## Locating the share of Rh replaced by Al at which ScRh3 (Cu3Au type) attains a given transverse speed of sound

The share of Rh replaced by Al at which the transverse speed of sound of ScRh3 (Cu3Au type) attains 4.05 km/s, within 0.08 km/s, was located by means of PET-OMAD-S calculations in UPET. Runs are available at 0, 33.3, 83.3 and 100 % and at no other settings.

The first calculation, at 33.3 %, gave 3.13 km/s.

The result lies below the target. To establish the trend, a second point was calculated at 83.3 %, giving 4.10 km/s.

The result is within the tolerance, and no further runs were needed. In total the search took two runs.